# Finding the strain along [100] under uniaxial stress that gives MnCdTeSe (Cm) a chosen band gap

Our question is at what strain along [100] under uniaxial stress the band gap of MnCdTeSe (Cm) reaches 0.339 eV, allowing a tolerance of 0.005 eV. To answer it, we run calculations with PBEsol in the unnamed code. Only -1.5, -0.75, 0, +0.75 and +1.5 % are available as settings for the runs, and any answer must be chosen from among them.

Our first calculation, at 0 %, yields 0.392 eV. This is too high, but from a single run we cannot yet tell which way to go, so we make a second run at −0.75 %. It gives 0.415 eV. From a linear estimate based on the latest two runs, the target should be reached at about +1.73 %. We choose +1.5 % as the nearest setting and obtain 0.341 eV. The result lies within the tolerance, which means the search is finished. Reaching 0.339 eV took three runs.